Finding a crystal of a chosen band gap among crystals of three elements

The 11 candidates are crystals of three elements, and the aim is a band gap of 2.974 eV within 0.090 eV. Calculations use rSCAN in VASP 6.6.1, one candidate per run. Prior to these calculations, all structures had been relaxed with PBE.

The candidates, with their known mean atomic mass:

```
candidate                  mean atomic mass (u)
Al3PN2 (Cmc2_1)                           23.32
AlCo2W (P4/mmm)                           82.17
Cs6Br4O (R-3c)                           103.01
SrTiO3 (cubic perovskite)                 36.70
HfTaC2 (R-3m)                             95.87
CeNi4Pb (Cmmm)                            97.02
CaMnN2 (P6_3/mmc)                         30.76
GaAlSb2 (F-43m)                           85.06
Fe3W3Ge2 (Pmmm)                          108.04
ZrTiS4 (P-4m2)                            44.56
TaNbSe3 (P2_1/m)                         102.15
```

The choice was guided by earlier results for crystals of three elements: where the mean atomic mass is higher, the band gap is mostly smaller.

The search starts with CaMnN2, for which a band gap of 0.324 eV is obtained. Below target, so the next candidate has a lower mean atomic mass: Al3PN2 at 23.32 u, giving 3.000 eV. With this, a crystal matching the target of 2.974 eV is identified. The search ends here.